**The volume per atom of crystals that contain sulfur and a search for a chosen value**

We are looking for a crystal among 10 crystals that contain sulfur whose volume per atom is 28.95 Å³ to within 0.20 Å³. The volume per atom is calculated for one candidate after another, using PET-OMat-S in UPET.

Here are the candidates with their mean atomic mass, which is known in advance.

| candidate | structure | mean atomic mass (u) |
|---|---|---|
| Cd4Se3S | R3m | 89.8 |
| Sn2PbSe2S | P-3m1 | 105.8 |
| SnPb2Se2S | Immm | 120.5 |
| Pb3SeS2 | I4/mmm | 127.4 |
| MgAl2Se2S2 | C2 | 42.9 |
| SnS | Pnma | 75.4 |
| Zn3HgTe3S | Pmm2 | 101.4 |
| MgBe3SeS3 | R3m | 28.3 |
| Pb2Se3S | R-3m | 113.9 |
| Mg3CdS4 | P-43m | 39.2 |

Earlier results for crystals that contain sulfur show that those with a higher mean atomic mass mostly have a larger volume per atom. We used this to guide our choice of candidates.

1. The calculation for Pb2Se3S, the first candidate, gives 29.20 Å³.
2. We need to bring the value down, so the next crystal should have a lower mean atomic mass. We pick Zn3HgTe3S (101.4 u) and get 28.77 Å³.

This crystal fulfils the target of 28.95 Å³. It is the one we were looking for, found after two runs.